# Finding the strain along [110] under uniaxial stress at which HfSnO4 (P-42_1m) reaches a target density

The question is at which strain along [110] under uniaxial stress the density of HfSnO4 (P-42_1m) reaches 8.03 g/cm³, within 0.02 g/cm³. We answer it with r2SCAN calculations in VASP. Any run has to use one of -3, -1.5, 0, +1.5 and +3 %. Settings in between are not available.

Run one, at -3 %: 8.29 g/cm³.

The value so far is too high. Since stretching a crystal usually lowers its density, the next setting to try is 0 %, and it gives 8.13 g/cm³.

From the last two runs, a straight line gives about +1.9 %. Closest available is +1.5 %, which gives 8.04 g/cm³.

That is within the tolerance, so the search stops here.